## Selecting a crystal from films with (110) faces by its ionisation energy

Which of 12 films with (110) faces has an ionisation energy of 3.942 eV, within 0.100 eV? We calculate the ionisation energy one candidate at a time with HSE06@PBE in GPAW. Before these calculations, the structures had been relaxed with PBE.

Earlier calculations provide the band gap for every candidate, as summarised below.

| candidate | crystal structure | film | band gap (eV) |
|---|---|---|---|
| InSb(110) | – | 12 Å, Sb at the surface | 0.899 |
| InAgS2(110) | I-42d | 4.2 Å | 2.985 |
| SnSe2(110) | I-42d | 13.4 Å | 2.061 |
| RbAu(110) | CsCl type | 11.9 Å | 1.189 |
| CsAu(110) | CsCl type | 12.4 Å | 1.705 |
| NbN(110) | I4_1md | 7.2 Å | 0.451 |
| PbSe(110) | rock salt | 13.1 Å | 1.396 |
| MgO(110) | rock salt | 6.0 Å | 3.564 |
| LiCl(110) | rock salt | 9.1 Å | 6.271 |
| BaO(110) | rock salt | 7.9 Å | 2.868 |
| RbNaHI(110) | P4mm | 6.1 Å | 4.147 |
| CsTlBrCl(110) | P4mm | 10.3 Å | 3.964 |

Earlier results for films with (110) faces show that those with a larger band gap mostly have a higher ionisation energy, and this guided the choice of candidates.

The first candidate is CsTlBrCl(110), whose ionisation energy comes out as 5.816 eV.

The value exceeds the target, so the next candidate has a smaller band gap. This is CsAu(110), with 1.705 eV, and it gives 3.888 eV.

This is the crystal that was sought, and the search ends here.